# Choice of strain along [001] under uniaxial stress for a target density of NiCuAgSn (Pmm2)

We search for the strain along [001] under uniaxial stress that brings the density of NiCuAgSn (Pmm2) to 9.341 g/cm³, within 0.008 g/cm³, using PBE calculations in VASP. The available settings are limited to -3, -1.5, 0, +1.5 and +3 %.

We start at 0 % and obtain 9.275 g/cm³. As the value is too low and stretching a crystal usually lowers its density, the next run uses -1.5 %. The result is 9.318 g/cm³.

A straight line through the two latest results meets the target near -2.3 %, so -3 % is run next. It gives 9.358 g/cm³. The target of 9.341 g/cm³ lies between the results for -3 % and -1.5 %, which are neighbouring settings, yet neither result is within tolerance. The search ends without a match. The nearest result, 9.358 g/cm³, comes from -3 %. Linear interpolation places the target at about -2.4 %.